## Which of the crystals of space group F-43m meets a target effective hole mass

The task is to find which of 9 crystals of space group F-43m has an effective hole mass of 0.536 mₑ, to within 0.070 mₑ. Calculations with r2SCAN in the unnamed code give the effective hole mass of one candidate at a time.

The table below collects the band gap of every candidate, taken from earlier calculations.

| candidate | band gap (eV) |
|---|---|
| LiScCo4Se8 | 1.044 |
| Cu8SeO3 | 0.972 |
| TiNi4SiO8 | 2.284 |
| BaLiScTeO6 | 1.828 |
| HfMnIrGe | 0.487 |
| TiMnIrGe | 0.469 |
| Mg4SiGeO8 | 4.819 |
| LaHfAlPbO6 | 3.658 |
| ZrMnIrGe | 0.790 |

The search draws on a trend among crystals of space group F-43m: in earlier results, those with a larger band gap mostly show a larger effective hole mass.

A calculation for LiScCo4Se8, the first candidate, yields 2.173 mₑ. The value lies above the target, and TiMnIrGe, with a smaller band gap of 0.469 eV, comes next. The calculation yields 0.340 mₑ. The last two results, joined by a straight line, reach the target at a band gap of about 0.530 eV. Next comes HfMnIrGe, the closest left at 0.487 eV, which gives 0.282 mₑ. Contrary to the rule of thumb, HfMnIrGe takes the result further from the target. The band gap evidently does not decide everything, and we continue. To raise the result, the next candidate is Cu8SeO3, whose band gap of 0.972 eV is larger. It gives 0.497 mₑ. The search therefore ends with this crystal, after four runs.